### Tuning the density of FeNiW4B4 (C2/m) by varying the biaxial strain in the (100) plane

The task is to find the biaxial strain in the (100) plane that gives FeNiW4B4 (C2/m) a density of 14.85 g/cm³ within 0.06 g/cm³. Each run is a PBEsol calculation in VASP 6.6.1. Calculations can only be done at -3, -1.5, 0, +1.5 and +3 %.

At +3 %, the first calculation gives 14.04 g/cm³.

So far the value is too low. The next setting follows from the fact that stretching a crystal usually lowers its density, which points to +1.5 %. Its result is 14.32 g/cm³.

A straight line through the last two runs reaches the target at about −1.3 %. The nearest available setting is −1.5 %, which gives 14.88 g/cm³.

With this result inside the tolerance, the search is complete after three runs.